Screening films with (10-10) faces by ionisation energy

The aim is to find, among 9 films with (10-10) faces, one with an ionisation energy of 5.29 eV, within 0.06 eV. Candidates are calculated one by one with PBE+D3(BJ) in GPAW. Atomic positions and cells were first relaxed with PBE. Below is the band gap for each candidate, as found in earlier calculations.

```
candidate       crystal structure                     film  band gap (eV)
Mg2TeS(10-10)                   –    7 Å, S at the surface           1.49
LiZnSb(10-10)              P6_3mc                   15.5 Å           0.34
Zn4TeS3(10-10)                  –  13 Å, Te at the surface           0.76
GeC(10-10)               wurtzite         14.1 Å, H-capped           2.52
InP(10-10)               wurtzite                    7.3 Å           1.26
MgTe(10-10)              wurtzite                   12.0 Å           2.43
GaP(10-10)               wurtzite                   13.5 Å           1.40
ZnS(10-10)                      –   13 Å, S at the surface           2.17
Mg2TeSe(10-10)                  –   7 Å, Se at the surface           1.62
```

Earlier results for films with (10-10) faces show that those with a larger band gap mostly have a higher ionisation energy. This guides the choice of candidate. Mg2TeS(10-10) comes first. Its ionisation energy is 5.65 eV. That is too high, so the next candidate has a smaller band gap: InP(10-10), at 1.26 eV. It gives 5.17 eV. Linear estimate: a band gap of about 1.32 eV. Nearest remaining candidate: GaP(10-10), at 1.40 eV. Result: 5.26 eV. The result lies within the tolerance, so this is the crystal being sought.